# Controlling the mean nearest-neighbour distance of Ta2VW3C6 (Cm) with the biaxial strain in the (010) plane

Using UPET 0.3.1 with PET-MAD-S 1.6, we search for the biaxial strain in the (010) plane at which the mean nearest-neighbour distance of Ta2VW3C6 (Cm) equals 2.173 Å to within 0.001 Å. Calculations can be run only at the settings -3, -2, -1 and 0 %.

We begin at 0 %, which gives 2.189 Å. The result is too high. Physics helps with the next choice here: stretching a crystal usually moves its atoms apart. Following this, we move to -2 %, which gives 2.174 Å. With this, the target of 2.173 Å is met within the tolerance, and we stop.